Sought: the strain along [010] under uniaxial stress that gives Ti2V2Si3Ge (Pm) a transverse strain of −0.7 % ± 0.1 %. Method: PBE. Program: VASP 6.6.1. Calculations are available only at -2, -1, +1 and +2 %.

The first run, at +1 %, gives −0.3 %.

The result is too high. The next setting, +2 %, was taken on the side indicated by the fact that a crystal that is stretched in one direction usually shrinks across it. It gave −0.7 %. This satisfies the tolerance for the target value −0.7 %, and the search ends after two runs.